Screening crystals of three elements for a target elastic constant C11

We search 13 crystals of three elements for a crystal whose elastic constant C11 is 91 GPa to within 6 GPa. Each candidate is calculated separately with SevenNet-0, using SevenNet 0.13.0. The following table collects the volume per atom of the candidates, as obtained in earlier calculations.

| candidate | volume per atom (Å³) |
|---|---|
| TiNi2Sb (P6_3/mmc) | 14.95 |
| Al4Ni3Ag (R-3m) | 13.88 |
| Ga2Cd3O6 (R3m) | 13.83 |
| NaInSe (P4/mmm) | 33.05 |
| Al3AsN2 (P3m1) | 13.52 |
| KVS2 (R3m) | 20.84 |
| Si5Ge2Pb (R3m) | 23.58 |
| VMnAs2 (P-3m1) | 16.13 |
| ZnSiN2 (R3m) | 10.82 |
| Mn3Fe2Co3 (R-3m) | 11.07 |
| Cd2SeS (P3m1) | 28.08 |
| MgPbSe2 (R-3m) | 25.32 |
| NaAlTe2 (P3m1) | 35.49 |

Among crystals of three elements, a larger volume per atom has mostly gone with a lower elastic constant C11 in earlier results. This guides which candidate to try next.

TiNi2Sb is the first candidate. Its result is 175 GPa. The value is too high. Si5Ge2Pb, whose volume per atom is larger at 23.58 Å³, comes next and gives 89 GPa. This matches the target of 91 GPa within the tolerance, so this crystal is the one we were looking for, found after two runs.